The goal here is to find, among 12 crystals that contain vanadium, one with a bulk modulus of 79 GPa, within 7 GPa. Candidates were calculated one after another with MACE-MPA-0 in MACE. Earlier calculations give the following values of volume per atom for the candidates.

| candidate | structure | volume per atom (Å³) |
|---|---|---|
| Li2NbVO6 | Amm2 | 14.0 |
| HfNb2VN4 | Pmm2 | 10.5 |
| VNiPt | Imm2 | 13.2 |
| MgVO3 | Cmcm | 14.6 |
| VSi2 | I4/mmm | 12.7 |
| ZrHf2VN4 | P3m1 | 11.1 |
| VMoSe2 | P-3m1 | 16.4 |
| TaVO4 | Cmmm | 11.6 |
| NbVCN | Pmm2 | 10.2 |
| Li2VBiO6 | R3 | 11.3 |
| VNiPt | P4/mmm | 15.2 |
| VWO5 | Pmn2_1 | 13.5 |

Earlier data on crystals that contain vanadium point the way here. Those with a larger volume per atom mostly show a lower bulk modulus.

A first calculation for HfNb2VN4 yields a bulk modulus of 253 GPa.

That is too high, so a crystal with a larger volume per atom comes next: MgVO3, with a volume per atom of 14.6 Å³. It gives 102 GPa.

A straight line through the last two results puts the target at a volume per atom of about 15.2 Å³. Of the crystals left, VNiPt (P4/mmm) comes nearest (15.2 Å³), and it gives 148 GPa.

Here VNiPt (P4/mmm) moved the result away from the target, against expectation from the rule of thumb. The volume per atom alone does not settle it, and we go on. Since the value is too high, the next candidate should have a larger volume per atom. That is VMoSe2, at 16.4 Å³, and it yields 80 GPa.

That settles it. This crystal is the one looked for, after four runs in total.